At which share of Si replaced by Pb does the longitudinal speed of sound of Si3GeSnC3 (Pmm2) come to 4.27 km/s, within 0.10 km/s? Calculations with MACE-MPA-0 in MACE are used to answer this. Calculations are available only at the following settings: 0, 33.3, 66.7 and 100 %.

The first setting tried is 33.3 %, and the value there is 5.00 km/s. The value is too high. As a single run gives no direction, a second is made at 100 %, giving 3.84 km/s. Drawing a straight line through the last two results gives about 75 % for the target. The run is made at 66.7 %, the nearest available setting, and yields 4.21 km/s. This is within the tolerance, and the search ends after three runs.